For Zn2SiGeN4 (Pc), the biaxial strain in the (010) plane is sought at which the in-plane stress comes to 6.3 GPa, with a tolerance of 1.0 GPa. Each run is a PET-MAD-S 1.6 calculation in UPET 0.3.1. Calculations are available only at -3, -1.5, +1.5 and +3 %.

The first run, at −1.5 %, gives −6.4 GPa. So far the value is too low. It is known that more stretching needs more tensile stress. The next run accordingly used +3 % and obtained 11.1 GPa. A straight line through the last two runs reaches the target at about +1.8 %. The nearest available setting is +1.5 %, which gives 5.7 GPa. The value falls within the tolerance, which ends the search after three runs.

All runs described in this section are collected in the following table, in the order in which they were performed.

| strain (%) | in-plane stress (GPa) |
|---|---|
| −1.5 | −6.4 |
| 3 | 11.1 |
| 1.5 | 5.7 |